In this exercise, the density of 14 crystals of space group P3m1 is calculated candidate by candidate with PET-OMAD-S in UPET, until one is found at 5.548 g/cm³ within 0.200 g/cm³.

The known values of the mean atomic mass for the candidates are given in the following table.

```
candidate    mean atomic mass (u)
Cd4Hg2Se5S                  106.5
Ge2Sn                        88.0
Al2Ga4Sb3P3                  65.9
In4B2Sb3P3                   78.3
Ta2WMo2C5                    79.8
AlIn3Sb3P                    96.0
InBP2                        46.9
ZnCd3S4                      66.4
In3NiPd                     101.9
Ca2Mg4Bi3P                   83.5
Cd3Hg3SeS5                   98.2
Zn3HgTe2S2                   89.5
Zn3HgS4                      65.6
Pb2SeS                      131.4
```

Since earlier results for crystals of space group P3m1 show that a higher mean atomic mass mostly accompanies a higher density, we let the mean atomic mass guide the choice.

The first candidate is InBP2. Its density comes out as 4.423 g/cm³. The value lies below the target, which points to a crystal with a higher mean atomic mass. For Al2Ga4Sb3P3, with 65.9 u, the result is 4.506 g/cm³. The result falls short of the target. We therefore turn to Ta2WMo2C5, whose mean atomic mass is higher at 79.8 u, and obtain 12.453 g/cm³. A straight line through the last two results puts the target at a mean atomic mass of about 67.7 u. Of the remaining candidates, ZnCd3S4 comes nearest (66.4 u), and it gives 4.723 g/cm³. As the result is too low, we proceed to In4B2Sb3P3, whose mean atomic mass of 78.3 u is higher. The calculation gives 5.403 g/cm³. The value is within the tolerance of the target, and this crystal is the one sought.